The aim is to find, among 12 crystals of space group P4/mmm that contain oxygen, one with a volume per atom of 15.238 Å³, give or take 0.200 Å³. Candidates are calculated one by one with SevenNet-0 in SevenNet.

Here is the mean atomic mass of every candidate, which is known beforehand.

```
candidate	mean atomic mass (u)
BaSrTi2O6	42
BaNaZr2O6	44
SrZrSnPbO6	60
SrPbO2	82
Ba2ZrRuO6	56
SrZr2PbO6	57
Ba2ZrHfO6	64
Sr2TaRuO6	55
Rb2Zr2O5	48
CaCd2PbO4	67
LiZr2SbO6	41
MgZnO2	30
```

Previous results for crystals of space group P4/mmm that contain oxygen point to a simple pattern. Where the mean atomic mass is higher, the volume per atom is mostly larger as well, and the search follows that.

First up is Ba2ZrRuO6, which gives 14.484 Å³. The result is below the target. Moving to a higher mean atomic mass, we try Ba2ZrHfO6 (64 u), which gives 15.118 Å³. That is a match, which ends the search after two runs.